Searching films with (001) faces for a target ionisation energy

Target: an ionisation energy of 4.731 eV ± 0.100 eV, among 12 films with (001) faces. Each ionisation energy is calculated individually with r2SCAN in VASP. Earlier calculations give the following values of mean nearest-neighbour distance for the candidates.

```
candidate    crystal structure    film  mean nearest-neighbour distance (Å)
PdSe2(001)                Pa-3   6.2 Å                                 2.47
VO2(001)              P4_2/mnm   4.2 Å                                 1.79
BaWO4(001)              I4_1/a   6.3 Å                                 1.94
MgGeO3(001)               Pnma   7.4 Å                                 1.90
SrS(001)             rock salt  14.9 Å                                 3.00
PbS(001)             rock salt   9.0 Å                                 2.87
Y2HfO5(001)               Cmcm  10.8 Å                                 2.09
CaSe(001)            rock salt   5.9 Å                                 2.92
NaBF4(001)                Cmcm  10.4 Å                                 1.55
MgZnO2(001)           I4_1/amd   6.4 Å                                 2.10
BaCeO3(001)               Pnma   9.3 Å                                 2.27
RuSe2(001)                Pa-3   9.0 Å                                 2.41
```

Earlier results for films with (001) faces show that those with a larger mean nearest-neighbour distance mostly have a lower ionisation energy. This guides the choice of the next candidate. Starting with CaSe(001), we obtain an ionisation energy of 5.130 eV. Too high. The next candidate, SrS(001), has a larger mean nearest-neighbour distance of 3.00 Å and gives 4.745 eV. This crystal meets the target of 4.731 eV within tolerance, so the search stops.